This search goes through 14 crystals that contain gallium one at a time, calculating the minimum optical phonon frequency with r2SCAN in VASP 6.6.1, until one reaches 133.5 cm⁻¹ within 5.0 cm⁻¹. The mean atomic mass is available for all the candidates, as follows.

| candidate | mean atomic mass (u) |
|---|---|
| Ga2PN (P-4m2) | 46.1 |
| GaCuS2 (P4/mmm) | 49.3 |
| GaP (P4_2/mnm) | 50.3 |
| Al5GaAs6 (P-4m2) | 54.5 |
| AlGa2SbAs2 (Imm2) | 73.0 |
| BaGa2H2 (P-3m1) | 55.8 |
| GaIn5As2N4 (P31m) | 70.8 |
| GaB2PN2 (P3m1) | 25.1 |
| GaInBi2 (P3m1) | 150.6 |
| YGa3 (Cu3Au type) | 74.5 |
| Ga3AsP2 (Imm2) | 57.7 |
| AlGaPN (Pmm2) | 35.4 |
| Ga2BiAs (P-4m2) | 105.8 |
| NbGaO4 (P2/c) | 37.8 |

Among crystals that contain gallium, a higher mean atomic mass has mostly gone with a lower minimum optical phonon frequency in earlier results. The search uses this as a guide.

1. First up is GaP, which gives 40.1 cm⁻¹.
2. Since that is too low, AlGaPN is run next for its lower mean atomic mass (35.4 u). It gives 155.6 cm⁻¹.
3. By a linear estimate the target sits at a mean atomic mass of about 38.3 u, so the next candidate is NbGaO4, with 37.8 u, the nearest of those left. Result: 134.8 cm⁻¹.

This crystal meets the target of 133.5 cm⁻¹, so no further candidates need checking.